### Finding the biaxial strain in the (001) plane that gives Mn3Fe13 (P4/mmm) a wanted volume per atom

For Mn3Fe13 (P4/mmm), we look for the biaxial strain in the (001) plane that brings the volume per atom to 10.75 Å³, within 0.01 Å³. Each setting is calculated with PBEsol, using VASP. The available settings are -1.5, -0.75, 0, +0.75 and +1.5 %. Runs at other values are not possible.

The first run, at -1.5 %, gives 10.63 Å³. The value so far is too low. Since stretching a crystal usually gives it more volume, the next setting should lie on the side that corrects this, so the next run uses 0 %. It gives 10.75 Å³. With 10.75 Å³ at 0 %, the target is met. In total two runs were made.